Search among 9 crystals that contain silver for one with a mean nearest-neighbour distance of 2.05 Å, with a tolerance of 0.03 Å. The mean nearest-neighbour distance of each candidate is calculated in turn, with PET-MAD-S 1.6 in UPET.

Candidates and their known mean atomic mass:

| candidate | structure | mean atomic mass (u) |
|---|---|---|
| AlAgS2 | P6_3/mmc | 49.74 |
| KAlAgF5 | Pmmm | 33.62 |
| BaAg2As2 | I4/mmm | 100.58 |
| In3Ag5Sb4 | Pmm2 | 114.24 |
| BeAg2PbS4 | I-42m | 70.02 |
| Ag2S3 | Fdd2 | 62.38 |
| Ti2Ag5F13 | C2/m | 44.10 |
| Ag6BiSb | P-6m2 | 122.25 |
| AgPt | CsCl type | 151.48 |

Previous data on crystals that contain silver link a higher mean atomic mass to a larger mean nearest-neighbour distance in most cases, and that steers which candidate comes next. For AlAgS2, the first candidate, the calculated mean nearest-neighbour distance is 2.38 Å. With the value too high, KAlAgF5 comes next for its lower mean atomic mass of 33.62 u, and it gives 2.03 Å. This is the crystal we were looking for, so the search stops here.